Screening films with (100) faces for a target work function

The task is to find, among 12 films with (100) faces, one whose work function is 4.16 eV to within 0.04 eV. Each candidate is calculated separately with PBEsol in Quantum ESPRESSO.

The table below lists the mean nearest-neighbour distance of every candidate, taken from earlier calculations.

```
candidate      crystal structure                    film  mean nearest-neighbour distance (Å)
TiPtGe2(100)              Pmn2_1                   5.5 Å                               2.5404
TiIrO4(100)                 Cmmm                  12.8 Å                               1.9168
MnAlGe(100)               P4/nmm                   7.7 Å                               2.4771
Ta2W2CN3(100)               Imm2                   5.8 Å                               2.0899
Ni2Si(100)                  Pnma                   9.8 Å                               2.2878
NbVO4(100)               P-42_1m                   7.0 Å                               1.8850
CoNiSi4(100)                C2/m                   6.2 Å                               2.2692
SnPb(100)                   Pmma                   4.7 Å                               3.1966
VWMoSi6(100)                Fmm2                   6.7 Å                               2.5192
Al4CuRh(100)                I422                   9.0 Å                               2.4774
W4Mo(100)                      –  13 Å, W at the surface                               2.6225
NiPtSi2(100)              Pmn2_1                   5.2 Å                               2.2871
```

For films with (100) faces, earlier results show that mean nearest-neighbour distance and work function mostly move in opposite directions: a larger mean nearest-neighbour distance usually means a smaller work function. The choice follows from this.

1. The first candidate is VWMoSi6(100), with a work function of 4.31 eV.
2. To bring the value down, we pick a crystal whose mean nearest-neighbour distance is larger: TiPtGe2(100), at 2.5404 Å. The result is 4.53 eV.
3. The rule of thumb fails for TiPtGe2(100), whose result moved away from the target. So the mean nearest-neighbour distance is not the whole story. We continue the search. To bring the value down, we pick a crystal whose mean nearest-neighbour distance is larger: W4Mo(100), at 2.6225 Å. The result is 4.44 eV.
4. This is too high, so the next candidate should have a larger mean nearest-neighbour distance: SnPb(100), with 3.1966 Å. It gives 4.13 eV.

The search is therefore complete after four runs, and this crystal is the answer.